### Search for a chosen band gap among crystals that contain lead

Calculations with PBE in PySCF search 14 crystals that contain lead for a band gap of 1.88 eV, within 0.10 eV. One candidate is calculated at a time. The table below gives the known mean atomic mass of every candidate.

```
candidate                  mean atomic mass (u)
SnPbO3 (cubic perovskite)                 74.78
PbF2 (fluorite)                           81.73
SiGe4Pb3 (P3m1)                          117.53
PbAs2O6 (P-31m)                           50.34
Pb6TeS5 (P2/m)                           127.59
PbSnS3 (Pnma)                             84.42
HfTiPb2O6 (Amm2)                          73.68
Ge7Pb (P3m1)                              89.45
Ba2TiPbO6 (Fm-3m)                         62.57
Pb5SeS4 (C2/m)                           124.32
SnPb4Te3SeS (Imm2)                       144.13
Pb6SeS5 (P2/m)                           123.54
GePb2 (P-3m1)                            162.34
CdPbS2 (P3m1)                             95.93
```

Earlier results for crystals that contain lead show that those with a higher mean atomic mass mostly have a smaller band gap. This trend guided the choice of candidates. The search begins with SnPbO3, which gives 0.76 eV. This falls short of the target. PbAs2O6 is chosen next, since its mean atomic mass of 50.34 u is lower. The result is 1.93 eV. This crystal is therefore the one sought.